We require a crystal, from 9 crystals of space group Amm2, whose effective electron mass is 0.27 mₑ (tolerance 0.04 mₑ). Each candidate is calculated in turn with VASP 6.6.1 at the LAK level.

Earlier calculations give the following values of minimum direct gap for the candidates.

```
candidate  minimum direct gap (eV)
K5PS4Cl2                     3.304
Mg3CdSeS3                    2.784
KYZr2O6                      4.787
KYTi2O6                      3.122
KYHf2O6                      5.179
Ba2TiSnO6                    3.282
KYSn2O6                      3.293
PbZrO3                       3.487
KScTi2O6                     3.415
```

Past results for crystals of space group Amm2 suggest that a larger minimum direct gap mostly means a larger effective electron mass, and this is used to guide the search.

Starting with Ba2TiSnO6, the effective electron mass comes out at 0.44 mₑ. Since the value is too high, the search moves to a smaller minimum direct gap and takes KYTi2O6 (3.122 eV), which yields 1.06 mₑ. KYTi2O6 went the wrong way, against the expected trend. Evidently the minimum direct gap does not decide the matter alone. Since the value is too high, the search moves to a smaller minimum direct gap and takes Mg3CdSeS3 (2.784 eV), which yields 0.25 mₑ. This crystal fits the target, and the search stops here.